The task is to find the pressure at which CoNi (P4/mmm) has a maximum zone-centre phonon frequency without LO shift of 295.52 cm⁻¹, to within 2.00 cm⁻¹. The calculations use PBEsol in Quantum ESPRESSO. Only the settings 0, 5, 10 and 15 GPa are available for runs.

A first run at 0 GPa returns 281.09 cm⁻¹. The first result, taken at an end of the range, was too low. This leaves only one direction open. Running with 10 GPa gives 308.67 cm⁻¹. A straight line through the last two runs reaches the target at about 5.2 GPa. The nearest available setting is 5 GPa, which gives 295.47 cm⁻¹. The result lies within the tolerance, and the target of 295.52 cm⁻¹ is met after three runs.